### Matching a wanted minimum direct gap within a set of crystals that contain nitrogen

Which of 12 crystals that contain nitrogen has a minimum direct gap of 3.7 eV, within 0.1 eV? The minimum direct gap is calculated for one candidate at a time, with LDA in SIESTA. The table below shows the volume per atom for each candidate. The values come from earlier calculations.

```
candidate	structure	volume per atom (Å³)
Hf3N4	I-43d	14.8
GaAlN2	P4/mmm	8.7
Al3InB2N6	Cm	11.4
GaAlN2	Pmn2_1	10.7
Al2BN3	Immm	7.2
ScAl5N6	P3m1	10.8
AlN	NiAs type	8.3
ScAlN2	P-3m1	9.5
BaTaNO2	P4mm	13.5
Sc2InN3	P-3m1	11.4
GaInN2	Cm	13.2
AgBiNCl	R3m	18.6
```

Among crystals that contain nitrogen, a larger volume per atom mostly goes with a smaller minimum direct gap. This follows from earlier results and guides the search.

GaInN2 is the first candidate. It gives 0.6 eV.

The value falls short of the target. Al2BN3, whose volume per atom is smaller at 7.2 Å³, is calculated next. It gives 3.7 eV.

The result is close enough to the target of 3.7 eV. This crystal is the answer, found after two runs.